Finding a set minimum direct gap among crystals that contain antimony

Among 12 crystals that contain antimony, which one has a minimum direct gap of 0.7 eV, within 0.1 eV? r2SCAN calculations in VASP are run for one candidate at a time. Before these calculations, all structures had been relaxed with PBEsol.

The mean atomic mass of each candidate is already known:

```
candidate              mean atomic mass (u)
Cs2AgSbCl6 (Fm-3m)                     70.8
InBSbP (P3m1)                          69.6
ScNiSb (half-Heusler)                  75.1
Rb3Sb (P6_3/mmc)                       94.5
LiCr4SbO8 (I-4m2)                      33.2
SrCaSb4O12 (P-31m)                     44.8
AlIn2SbAs2 (Imm2)                      88.0
WSb2O6 (Aea2)                          58.2
KNa4LiSb2 (R-3m)                       47.7
Al4GaSb5 (Cm)                          78.6
B4SbAs2P (P-42m)                       43.2
Ca2MgSb2H4O10 (P-1)                    26.9
```

For crystals that contain antimony, earlier results indicate that the minimum direct gap is mostly smaller where the mean atomic mass is higher. The search uses this to decide which candidate to try.

First candidate: B4SbAs2P, with 1.2 eV. That is too high. So the next candidate has a higher mean atomic mass: WSb2O6, with 58.2 u. It gives 1.3 eV. The result for WSb2O6 moved away from the target, against the rule of thumb. So the mean atomic mass is not all that counts. The search goes on. To bring the result down, Cs2AgSbCl6 was tried, having a higher mean atomic mass of 70.8 u. It gives 2.6 eV. For Cs2AgSbCl6, the value moved the wrong way. The mean atomic mass is not the only factor. The search goes on. Since the value is too high, the next candidate has a higher mean atomic mass: Rb3Sb with 94.5 u, giving 0.6 eV. This is the one that was looked for, with the target of 0.7 eV met.